## What strain along [100] under uniaxial stress gives Fe (I4/mmm) the density we are after

Our target is a density of 8.07 g/cm³ for Fe (I4/mmm), within 0.01 g/cm³, and the setting to vary is the strain along [100] under uniaxial stress. Each run is an r2SCAN calculation in VASP 6.6.1. The choice is limited, as the calculations can be carried out only at -1.6, -0.8, 0 and +0.8 %.

At 0 %, the starting point, the result is 8.12 g/cm³.

Because stretching a crystal usually lowers its density, a value that is too high points towards +0.8 %. Running that setting yields 8.07 g/cm³. That is within the tolerance, so the search stops here.